IrSb3 (Im-3): vary strain along [111] under uniaxial stress until the density is 9.305 g/cm³ (tolerance 0.005 g/cm³). Calculated with PBEsol using the unnamed code. Runs are available only at -2.4, -1.6, -0.8 and 0 %.

At 0 %: 9.276 g/cm³.

Because stretching a crystal usually lowers its density, a value that is too low calls for a step toward -1.6 %. Run at -1.6 %: 9.340 g/cm³.

Estimate by straight line: -0.72 %. Next run at -0.8 %: 9.308 g/cm³.

The result is close enough to 9.305 g/cm³. Search ends.

Table of runs, in the sequence in which they were carried out:

| strain (%) | density (g/cm³) |
|---|---|
| 0 | 9.276 |
| -1.6 | 9.340 |
| -0.8 | 9.308 |